Biaxial strain in the (0001) plane and the strain normal to the plane of LiF (wurtzite)

The aim of this series of runs is to find the biaxial strain in the (0001) plane at which the strain normal to the plane of LiF (wurtzite) reaches 1.1 %, within 0.2 %. Each run is a PET-OMAD-S calculation in UPET 0.3.1. The settings available for runs are -2, -1, +1 and +2 %, and each run uses exactly one of them.

A first calculation at +2 % returns -2.9 %. The result up to here was too low. Given that a crystal that is stretched in a plane usually gets thinner across it, the appropriate next setting was +1 %, and it gave -1.3 %. Drawing a straight line through the two most recent results puts the target at about -0.5 %. The closest setting that can be used is -1 %, which gives 1.2 %. This meets the target of 1.1 % within the tolerance, and the search stopped after three runs in total.

The runs described above are summarised in the table that follows, listed in the order in which they were run.

| strain (%) | normal strain (%) |
|---|---|
| 2 | -2.9 |
| 1 | -1.3 |
| -1 | 1.2 |